The density of K4HgCS (R3m) should come to 3.021 g/cm³ (tolerance 0.009 g/cm³). The biaxial strain in the (0001) plane is varied, and each setting is calculated with PBE in SIESTA. The available settings are -2, -1, 0, +1 and +2 %, and no others can be run.

At 0 % the result is 3.119 g/cm³.

Current value too high. As stretching a crystal usually lowers its density, +2 % is the setting to try now. It gives 3.026 g/cm³. Target reached, and the search ends after two runs.